Setting the volume per atom of SiO2 (Cc) through the pressure

I looked for the pressure at which the volume per atom of SiO2 (Cc) reaches 13.355 Å³, within 0.200 Å³, by calculating it with r2SCAN in VASP. Only 0, 3, 6 and 9 GPa can be used as settings.

A first run at 0 GPa results in 15.053 Å³. At this point the result was too high. It is known that pressure lowers the volume per atom, so the next run used 3 GPa and gave 13.400 Å³. That is close enough to the target of 13.355 Å³, and no further runs were needed.